To identify a crystal with an elastic constant C11 of 332.8 GPa (tolerance 9.0 GPa) among 14 crystals that contain indium, PBEsol calculations were run in VASP for one candidate at a time.

Previously calculated values of the formation energy for the candidates are summarised below.

| candidate | structure | formation energy (eV/atom) |
|---|---|---|
| InBO3 | R-3c | -2.13 |
| NbInPt | half-Heusler | -0.43 |
| In4SbP3 | I-42m | -0.15 |
| YInN2 | R-3m | -0.89 |
| In2CdSiAs4 | I-42m | -0.14 |
| Ga3In2As4P | I-4m2 | -0.25 |
| Al3Ga2InSb6 | P3m1 | -0.09 |
| AlIn2As3 | P3m1 | -0.25 |
| Al2GaIn2Sb5 | R3m | -0.08 |
| Ga3In2N5 | R3m | -0.31 |
| LiInSe2 | P3m1 | -0.77 |
| LiIn2Ir | Heusler | -0.34 |
| In4NiAg | P4/mmm | -0.09 |
| Ga4In3P7 | R3m | -0.28 |

Earlier results for crystals that contain indium had shown a tendency for those with a higher formation energy to have a lower elastic constant C11, and the search made use of this.

Starting with In4NiAg, we obtained 113.8 GPa.

The next candidate, YInN2, was chosen for its lower formation energy of -0.89 eV/atom, because the previous value was too low. It gave 327.6 GPa.

With this result, the crystal that was looked for had been found.